Share of Cr replaced by Al as a handle on the net spin moment per atom of ZnCr2S4 (spinel)

The task is to find the share of Cr replaced by Al that brings the net spin moment per atom of ZnCr2S4 (spinel) to 0.65 μB, within 0.03 μB, using PBE in the unnamed code. Before guessing, remember that the setting can only be 0, 25, 50 and 75 %, because those are the runs we are able to do.

At 50 %, the first calculation comes out at 0.43 μB.

Too low, then. With a single point there's no telling which direction helps, so we try 0 % and get 0.86 μB.

If the change were linear, the target would be at about 24 %. Nearest to that is 25 %, and the run there gives 0.64 μB.

Close enough to 0.65 μB, and the search ends after three runs.